This section describes a search: at which shear strain between [001] and [010] does the mean nearest-neighbour distance of MgAlSe2I (P2/m) come to 2.5875 Å, within 0.0020 Å? The calculations were done with TPSS, using VASP. Only the settings 0, +1.8, +3.6 and +5.4 % can be computed, and the search is restricted to these values.

The search begins at 0 %, with a result of 2.6119 Å. Because the first run already sat at the end of the range and came out too high, every remaining setting lies on one side of it. We therefore continued with +3.6 % and obtained 2.5867 Å. This is within the tolerance, so the search ends here. An interpolation between the runs suggests that exactly 2.5875 Å lies at about +3.49 %.